Screening crystals of the Cu3Au type that contain gold by volume per atom

Target: a volume per atom of 16.719 Å³, within 0.200 Å³. Candidates: 10 crystals of the Cu3Au type that contain gold. Method: SevenNet-0 in SevenNet, one calculation per candidate.

Each candidate's mean atomic mass is already available. Here they are.

```
candidate  mean atomic mass (u)
Au3Pt                       196
MgAu3                       154
Co3Au                        93
CuAu3                       164
InAu3                       176
Cu3Au                        97
NiAu3                       162
AuBi3                       206
CrAu3                       161
AuPt3                       196
```

The choice is guided by a trend seen earlier for crystals of the Cu3Au type that contain gold: those with a higher mean atomic mass tend to have a larger volume per atom. The search opens with NiAu3, and the result is 16.356 Å³. Below target. Next is CuAu3, chosen for its higher mean atomic mass (164 u), and it gives 16.619 Å³. That is a match, which ends the search after two runs.